Question: which of the 16 crystals of space group R3m that contain phosphorus reaches a minimum direct gap of 1.33 eV, within 0.06 eV? It is answered by calculating one candidate at a time with PBEsol in Quantum ESPRESSO. All structures come from an earlier relaxation with PBE, a different method.

The mean atomic mass of each candidate is already known:

| candidate | mean atomic mass (u) |
|---|---|
| GaAlP2 | 40 |
| Ga4As3P | 67 |
| GaInP2 | 62 |
| Al3Ga4As4P3 | 54 |
| AlInP2 | 51 |
| B2PN | 17 |
| AlGaSbP | 62 |
| Al5Ga2As5P2 | 51 |
| Al5As3P2 | 42 |
| Al5In2As5P2 | 57 |
| Li2ZnCdP2 | 42 |
| Ga3Sb2P5 | 61 |
| Al5B2As5P2 | 42 |
| Ga5As2P3 | 59 |
| Al2Ga3P5 | 42 |
| Al4AsP3 | 34 |

Since earlier results for crystals of space group R3m that contain phosphorus mostly pair a higher mean atomic mass with a smaller minimum direct gap, this trend directs the search.

1. Candidate one, Al5B2As5P2, has a minimum direct gap of 0.37 eV.
2. That is too low, so a crystal with a lower mean atomic mass comes next: B2PN, with a mean atomic mass of 17 u. It gives 1.33 eV.

That matches the target of 1.33 eV, and the search stops after two runs.